# Finding a crystal with a set mean nearest-neighbour distance among crystals that contain copper

The search covers 9 crystals that contain copper, looking for a mean nearest-neighbour distance of 2.5108 Å within 0.0200 Å. I calculated the mean nearest-neighbour distance for one candidate at a time, with CHGNet 0.3.0 in the chgnet package. For each candidate, the mean atomic mass is already known, as listed below.

| candidate | mean atomic mass (u) |
|---|---|
| Co2CuS4 (spinel) | 44 |
| Ni2Cu5 (C2/m) | 62 |
| GaCuAg5Sn (Pmm2) | 99 |
| Mg2Cu (antifluorite) | 37 |
| CuAsF4 (Cmmm) | 36 |
| Al8CoCuRh2 (Cmmm) | 45 |
| GdCuSb2 (P4/nmm) | 116 |
| AlCu3 (Fm-3m) | 54 |
| CsCuCl3 (P6_3/mmc) | 61 |

A helpful pattern from earlier work on crystals that contain copper is that those with a higher mean atomic mass mostly have a larger mean nearest-neighbour distance. We can use that to decide which candidate to try.

1. Starting with GdCuSb2, the calculated mean nearest-neighbour distance is 2.8956 Å.
2. The value is too high. Going to a lower mean atomic mass leads to Ni2Cu5 at 62 u, which gives 2.5175 Å.

That is close enough to 2.5108 Å, so the search stops with this crystal.